Screening crystals of space group P4/nmm for a crystal with a given Grüneisen parameter

The question here is which of 12 crystals of space group P4/nmm has a Grüneisen parameter of 1.237, within 0.040. The Grüneisen parameter is calculated with PBEsol in VASP 6.6.1, one candidate at a time.

Earlier calculations provide the bulk modulus of each candidate, and we list these values here.

```
candidate  bulk modulus (GPa)
Cu2As                  127.05
WMo                    303.76
BaZnAsF                 56.19
NbWC                   295.29
KMgSb                   24.36
CaZnSbF                 55.24
LaAgPb2                 59.11
NaMgAs                  35.39
HfSiO                  190.77
HfSnSe                 108.46
RuWN                   359.83
VRuN                   323.81
```

For crystals of space group P4/nmm, a higher bulk modulus mostly goes with a larger Grüneisen parameter, as earlier results show. We use this to choose among the candidates. A first calculation for LaAgPb2 yields a Grüneisen parameter of 2.165. Since the result is too high, we move to KMgSb, whose bulk modulus of 24.36 GPa is lower. Its result is 1.249. That settles the search: this crystal is the one that was looked for.